For Al (fcc), we search for the pressure that gives a Debye temperature of 518 K, with a tolerance of 6 K. The calculations use PBEsol in VASP. The available settings are 0, 2.5, 5 and 10 GPa. Nothing in between can be computed.

The first setting is 5 GPa, which gives 530 K.
We are above the target and do not yet know which way to go, so we also run at 0 GPa. That gives 472 K.
Since the target falls between the runs at 0 GPa and 5 GPa, the next run is at 2.5 GPa, between the two. The result is 502 K.
No available setting hits the target. The settings 2.5 GPa and 5 GPa are neighbours, and 518 K falls between their results without either coming close enough. The best we have is 5 GPa, which gives 530 K. Interpolating linearly between them, the target would be reached at about 3.9 GPa.